The mean nearest-neighbour distance of Ge (P6_3/mmc) depends on the shear strain between [1-100] and [0001]. Runs with Tersoff in LAMMPS are used to find where it comes to 2.446 Å, within 0.001 Å. Runs can only be done at 0, +1.12, +2.25 and +3.38 %. Nothing in between is available.

The search begins at +3.38 %, with a result of 2.440 Å. Run 1 was at an end of the available range. The value was too low. The search continues on the one remaining side. Setting +2.25 % gives 2.443 Å. From a linear estimate through the last two points, the target lies near +1.1 %. The closest available setting, +1.12 %, yields 2.446 Å. The target of 2.446 Å is met within the tolerance, and the search finishes after three runs.